### Chlorine-doped crystals: locating a crystal with a prescribed change in volume per atom

We searched 10 chlorine-doped crystals for a crystal whose change in volume per atom equals 4.75 % to within 0.20 %, calculating one candidate at a time with PBE in VASP.

The distance to the site's neighbours of each candidate, known from earlier calculations, is listed below.

```
candidate   crystal structure                      defect  mean distance to neighbours (Å)
MgZnO2                   R-3m  Cl-doped, cell of 28 atoms                             2.45
CoNiO2                   R-3m  Cl-doped, cell of 28 atoms                             2.35
AgSnSe2                  R-3m  Cl-doped, cell of 28 atoms                             2.98
HfSnO4                   Cmmm  Cl-doped, cell of 24 atoms                             2.53
GdBrO                  P4/nmm  Cl-doped, cell of 24 atoms                             3.80
ZnSnO3                    R32  Cl-doped, cell of 40 atoms                             2.53
ZnGaTlO4                  R3m  Cl-doped, cell of 28 atoms                             2.32
Be3Cd2TeS4                R3m  Cl-doped, cell of 30 atoms                             2.66
Zn3CdTeSe3               Pmm2  Cl-doped, cell of 32 atoms                             2.76
Mg2SeS                  F-43m  Cl-doped, cell of 32 atoms                             2.69
```

For chlorine-doped crystals, previous results indicated that a larger distance to the site's neighbours was mostly accompanied by a smaller change in volume per atom. This trend was used to choose the next candidate.

The initial candidate, Cl-doped CoNiO2, gave a change in volume per atom of 4.16 %. As the last result was too low, the search moved to a smaller distance to the site's neighbours and took Cl-doped ZnGaTlO4 (2.32 Å), giving 4.93 %. With this result, the crystal that was looked for had been found.